We sought the pressure at which the band gap of CsLiZnF4 (P4/mmm) reaches 6.406 eV, within 0.005 eV, using HSE06@PBE calculations in GPAW. Prior to these calculations, the geometries were optimised with r2SCAN. Runs are available at 0, 2, 4, 6 and 8 GPa and at no other settings.

The initial setting of 0 GPa results in 6.335 eV.

An undershoot at the very first run, which used the outermost setting, leaves a single direction open. Moving one step in that direction, to 2 GPa, gives 6.382 eV.

The previous step fell short of the target while moving the right way. The next setting, 4 GPa, gives 6.409 eV.

With the target of 6.406 eV now matched within the tolerance, the search ends after three runs.